Task: find which of 11 crystals that contain zinc had a band gap of 1.79 eV, within 0.10 eV. The band gap was calculated with r2SCAN in VASP 6.6.1, one candidate at a time.

Earlier calculations had given the mean nearest-neighbour distance for every candidate. These values are listed below.

```
candidate    structure  mean nearest-neighbour distance (Å)
Zn4CdSe2S3         R3m                               2.3830
Sc2ZnSe4        spinel                               2.5353
MnZnC2O6           R-3                               1.4623
Zn3TeSe2         P-3m1                               2.6945
Zn3Hg2TeS4         R3m                               2.4183
ZnAlNO          Pmc2_1                               1.8636
Zn4Si3GeN8          P1                               1.8209
Zn3Pb3Se4S2       P4mm                               2.5296
ZnIn2GeO6        P-6m2                               1.9567
MgZn3O4          P-43m                               1.9669
MgZn3O4            R3m                               1.9705
```

Guide for the choice: in earlier results for crystals that contain zinc, those with a larger mean nearest-neighbour distance mostly had a smaller band gap.

Run 1 was on MnZnC2O6. The band gap came to 3.25 eV.

To bring the value down toward the target, a larger mean nearest-neighbour distance was tried: ZnAlNO, at 1.8636 Å, which gave 2.50 eV.

A linear estimate gave a mean nearest-neighbour distance of about 2.2435 Å for the target. Among the remaining crystals, Zn4CdSe2S3 (2.3830 Å) came nearest. It gave 1.78 eV.

That matched the target of 1.79 eV within the tolerance, and the search among crystals stopped here.